The question was at which biaxial strain in the (001) plane the volume per atom of GaInSe2 (I222) would be 26.6 Å³, with a tolerance of 0.1 Å³. It was answered by runs with r2SCAN in VASP. Only the settings -0.75, 0, +0.75 and +1.5 % were open to calculation.

The run at 0 % came first and gave 26.1 Å³. It was known that stretching a crystal usually gives it more volume. As the value was too low, +0.75 % was chosen next, and it gave 26.4 Å³.

The straight line through the two most recent results crossed the target near +1.25 %. At +1.5 %, the nearest available setting, the result was 26.6 Å³. This met the tolerance, and the search stopped after three runs.